Searching crystals of space group P4/mmm for a chosen density

This entry searches 12 crystals of space group P4/mmm for a density of 4.79 g/cm³. A deviation of 0.20 g/cm³ is accepted. Each candidate is calculated in turn with PBE in VASP. The following table lists each candidate with its mean atomic mass.

| candidate | mean atomic mass (u) |
|---|---|
| NiGe | 65.66 |
| Ca2Ge2N | 47.88 |
| Ag3Os | 128.46 |
| Zr2NbN3 | 52.90 |
| LiNbBr2 | 64.91 |
| Ti | 47.87 |
| Sc4InSb | 69.40 |
| Sc3Ga2As | 58.21 |
| Co2RuSi3 | 50.53 |
| SnS3 | 53.72 |
| Si4C | 24.87 |
| LiAl5 | 23.64 |

Among crystals of space group P4/mmm, a higher mean atomic mass mostly goes with a higher density. This rule comes from earlier results. It is used to pick the next candidate.

First, LiAl5 is calculated. It gives 2.37 g/cm³.

The target is higher. Hence Ca2Ge2N is tried, whose mean atomic mass is higher at 47.88 u. Its value is 2.90 g/cm³.

The value is too low. The search moves to a higher mean atomic mass. For LiNbBr2, with 64.91 u, the result is 4.86 g/cm³.

This crystal meets the target of 4.79 g/cm³. The search ends here.